This section determines the biaxial strain in the (0001) plane at which Li2TaNbO6 (R-3) attains a minimum direct gap of 3.03 eV, with a tolerance of 0.01 eV. All runs use PBE in SIESTA. A separate relaxation with PBEsol supplied the crystal structures. The available runs are limited to -1, 0, +1 and +2 %.

The first run, at +1 %, gives 2.94 eV. The result lies below the target. A single run cannot reveal the trend, so the next run is at 0 %. The value there is 2.99 eV. The last two runs define a straight line. It meets the target at roughly −0.8 %, so the next run is at −1 %. The value is 3.03 eV. The result falls within the tolerance around the target. The search is complete after three runs.